### Locating a chosen gap between filled and empty levels within phosphorus-doped crystals

Which of 16 phosphorus-doped crystals has a gap between filled and empty levels of 1.008 eV, within 0.200 eV? To answer this, I calculated the gap between filled and empty levels of one candidate after another with HSE06 in the unnamed code. For reference, the candidates and their change in volume per atom, known from earlier calculations, are:

```
candidate   crystal structure                     defect  change in volume (%)
ZnCd6Se3S4                R3m  P-doped, cell of 42 atoms                  0.04
GaAgO2                 Pna2_1  P-doped, cell of 32 atoms                  2.57
ZnTe              zinc blende  P-doped, cell of 32 atoms                  1.12
AgBC4N4                 P-43m  P-doped, cell of 40 atoms                  2.03
Sr3Ti2O7               I4/mmm  P-doped, cell of 48 atoms                  3.65
Sr3Al2O6               I4/mmm  P-doped, cell of 44 atoms                  4.31
Mg6Se5S                  C2/m  P-doped, cell of 48 atoms                  0.34
TaGaO4                   P2/c  P-doped, cell of 24 atoms                  6.42
GaAgSe2                 I-42d  P-doped, cell of 32 atoms                 -0.98
AuSbTe                   C2/c  P-doped, cell of 36 atoms                 -1.96
Ba2In2O5                 Ima2  P-doped, cell of 36 atoms                  4.03
GaInTe2                I4/mcm  P-doped, cell of 32 atoms                 -3.94
LuVO4                I4_1/amd  P-doped, cell of 36 atoms                  3.49
BeO                  P4_2/mnm  P-doped, cell of 32 atoms                  6.76
LiC2O2                   C2/m  P-doped, cell of 50 atoms                  3.51
LaAsO4                 I4_1/a  P-doped, cell of 60 atoms                 -0.63
```

Earlier results for phosphorus-doped crystals show that those with a larger change in volume per atom mostly have a larger gap between filled and empty levels. I used this to guide the choice of the next candidate.

The first candidate is P-doped ZnTe, whose gap between filled and empty levels comes out as 0.000 eV.

To raise the result, I turned to P-doped GaAgO2, which has a larger change in volume per atom of 2.57 %. Its result is 0.952 eV.

That is within the tolerance of the target, and I stopped the search at this crystal.